The task is to find, among 13 crystals that contain zirconium, a crystal whose shear modulus is 21.20 GPa within 3.00 GPa. We use SevenNet-l3i5+D3(BJ) in SevenNet and calculate one candidate after the other. For each candidate, the mean nearest-neighbour distance is known from earlier calculations, as shown in the table.

| candidate | mean nearest-neighbour distance (Å) |
|---|---|
| Zr2GeO6 (P-3m1) | 2.111 |
| KZr2AlO6 (Pmmm) | 2.035 |
| ZrTiS4 (P-3m1) | 2.491 |
| Zr2Se3S (P3m1) | 2.651 |
| ZrSe2 (CdI2 type) | 2.694 |
| ZrO2 (P4_2/nmc) | 2.095 |
| Ba2Zr2Ti3O12 (R-3) | 2.013 |
| ZrSi4C5 (R3m) | 1.908 |
| ZrHfO4 (I4_1/a) | 2.059 |
| ZrHfSiGeO8 (Pm) | 1.911 |
| ZrHf2S6 (C2/m) | 2.540 |
| BaZrSi2O7 (Imma) | 1.906 |
| ZrGeO4 (I4_1/amd) | 1.823 |

For crystals that contain zirconium, a larger mean nearest-neighbour distance mostly goes with a lower shear modulus, according to earlier results. This helps us decide which candidate to try.

We start with ZrTiS4. Its shear modulus is 29.43 GPa. Too high. Next is ZrHf2S6, whose mean nearest-neighbour distance is larger, at 2.540 Å. Its result is 27.91 GPa. That is too high, so the next candidate should have a larger mean nearest-neighbour distance: Zr2Se3S, with 2.651 Å. It gives 21.93 GPa. The result is within the tolerance, and this crystal is the one the search was after.